The question here is at which thickness of a film with (110) faces the ionisation energy of KCl (rock salt) reaches 5.640 eV, within 0.008 eV, and we answer it with PBE calculations in GPAW. Because runs can only be done at 6.8, 11.3, 15.8 and 20.3 Å, the question has to be settled at one of these settings.

Starting from 11.3 Å, the result is 5.774 eV.

This is too high, and a single run does not tell us which way to go, so a second run is made at 6.8 Å. It gives 5.640 eV. That does it: 6.8 Å gives 5.640 eV, within the tolerance of the target, after two runs altogether.